The volume per atom of NaNbO3 (Amm2) was to be brought to 12.255 Å³, within 0.008 Å³, by choice of the strain along [010] under uniaxial stress. The runs used PBEsol in ABINIT. No runs were possible between or beyond the listed settings, which were -3, -2, -1 and 0 %.

The search began at 0 %, which gave 12.363 Å³. With the value so far too high, the search moved to the side indicated by the physics, because stretching a crystal usually gives it more volume. The run at -1 % gave 12.312 Å³.

A linear estimate from the last two runs put the target at about -2.1 %. The run was made at -2 %, the nearest available, and gave 12.260 Å³. The result fell within the tolerance, and no further runs were needed.

Each run described above appears below, in the order in which it was made.

<table>
<tr><th>strain (%)</th><th>volume per atom (Å³)</th></tr>
<tr><td>0</td><td>12.363</td></tr>
<tr><td>-1</td><td>12.312</td></tr>
<tr><td>-2</td><td>12.260</td></tr>
</table>